# The volume per atom of crystals that contain zinc and a search for a chosen value

Which of 14 crystals that contain zinc has a volume per atom of 27.99 Å³, within 0.70 Å³? To find out, we calculate the volume per atom with r2SCAN in VASP, one candidate at a time.

Here are the candidates with their mean atomic mass, which is known in advance.

| candidate | structure | mean atomic mass (u) |
|---|---|---|
| Na6ZnSn2 | C2/m | 49.0 |
| ZnPb2Te3 | P-3m1 | 143.8 |
| ZnSnO2 | I-42d | 54.0 |
| Zn2Cd4Se3S3 | P3m1 | 76.1 |
| ZnCr2O4 | spinel | 33.3 |
| ZnCuN | half-Heusler | 47.6 |
| Zn4Te2SeS | Pmm2 | 78.5 |
| ZnCd3S4 | Pm | 66.4 |
| Sc4ZnAs4S | R3m | 57.7 |
| CaZnHgS3 | P3m1 | 67.0 |
| Zn4PC4N7 | P1 | 27.4 |
| Zn5Te4Se | I-4 | 91.6 |
| Zn2GaAgS4 | Pmn2_1 | 54.6 |
| Cu2ZnSnS4 | Ama2 | 54.9 |

For crystals that contain zinc, earlier results show that the mean atomic mass and the volume per atom mostly rise together, so that a higher mean atomic mass goes with a larger volume per atom. We used this trend to pick the next candidate.

First we calculate Zn4Te2SeS, which gives 24.68 Å³. That lies below the target, so we move to Zn5Te4Se, which has a higher mean atomic mass of 91.6 u. The calculation gives 27.30 Å³. This is the crystal we were looking for, so the search ends here after two runs.